**Setting the band gap of LuAl3O6 (R3) through the strain along [1-100] under uniaxial stress**

Runs with AM05 in SIESTA 5.4.2 are to find the strain along [1-100] under uniaxial stress at which the band gap of LuAl3O6 (R3) is 4.851 eV, within 0.008 eV. Before these runs, each structure was relaxed with PBE. Runs are possible only at -1.6, -0.8, 0, +0.8 and +1.6 %.

The first setting, 0 %, gives 4.794 eV.

Too low. A second run at -1.6 % shows which way to go. It gives 4.849 eV. This is within tolerance, and the search ends after two runs.